**Search among crystals that contain boron for a target band gap**

The band gap of 13 crystals that contain boron is calculated one candidate at a time, with HSE06@PBE in GPAW, until one reaches 0.8 eV within 0.2 eV. The crystal structures had been relaxed with PBEsol before these calculations. For all candidates the mean atomic mass is known and listed below.

| candidate | structure | mean atomic mass (u) |
|---|---|---|
| Al2In2BAs5 | Cm | 66.9 |
| AlGaB2N4 | P3m1 | 21.8 |
| BPO4 | I-4 | 17.6 |
| B3P2N | Imm2 | 18.1 |
| B6PN5 | R3 | 13.8 |
| AlInBN3 | Cm | 32.4 |
| BN | zinc blende | 12.4 |
| BC2N | Pmm2 | 12.2 |
| Al2InBP4 | Pmm2 | 37.9 |
| Al2GaB2N5 | Cm | 21.5 |
| B4Sb2AsP | P-42m | 49.1 |
| Li3BN2 | I4_1/amd | 9.9 |
| GaB2Sb3 | Cc | 76.1 |

For crystals that contain boron, earlier results link a higher mean atomic mass to a smaller band gap in most cases. The choice follows this rule.

For BPO4, the first candidate, the band gap is 9.4 eV. Too high. Next is a crystal with a higher mean atomic mass: GaB2Sb3, at 76.1 u. It gives 0.9 eV. This meets the target within the tolerance, so the search ends here with this crystal.